### Searching among crystals of two elements for a crystal with a chosen density

Target for this search: a density of 10.01 g/cm³, within 0.40 g/cm³, among 11 crystals of two elements. Candidates are calculated in turn with SevenNet-l3i5 in SevenNet 0.13.0. The table gives the known mean atomic mass of every candidate.

```
candidate    structure  mean atomic mass (u)
Si7Sn5            P3m1                 65.85
ZrV2       cubic Laves                 64.37
PtSn2             P31m                144.17
CeC          rock salt                 76.07
MgB2            P6/mmm                 15.31
AgW               Cmmm                145.86
TiF2          fluorite                 28.62
Co7Mo6            R-3m                 76.02
Nb6C5             C2/m                 56.14
AuPt         CsCl type                196.03
Co3Ge2           P-6m2                 64.41
```

In earlier results for crystals of two elements, mean atomic mass and density mostly rise together: a higher mean atomic mass goes with a higher density. This guides the choice.

The search begins with Nb6C5, which gives 7.50 g/cm³. The value lies below the target. A candidate with a higher mean atomic mass is needed. CeC, at 76.07 u, gives 7.21 g/cm³. The result for CeC moved away from the target, against the rule of thumb, so mean atomic mass is not all that counts. The search goes on. Since the result is too low, PtSn2 is chosen next for its higher mean atomic mass of 144.17 u, and it gives 10.21 g/cm³. Being within the tolerance, this crystal concludes the search.